Target: a volume per atom of 11.63 Å³ for Hf3Nb5N8 (Amm2), to within 0.03 Å³, by varying the share of N replaced by C. Calculations were done with PBE in VASP. We can carry out calculations at 0, 25, 62.5, 87.5 and 100 %, and at no other settings.

A first calculation at 100 % yields 11.70 Å³.

Starting from an extreme setting gave a value above the target. That leaves only the settings on one side, and 87.5 % comes next, at 11.63 Å³.

This is close enough to 11.63 Å³, and the search ends after two runs.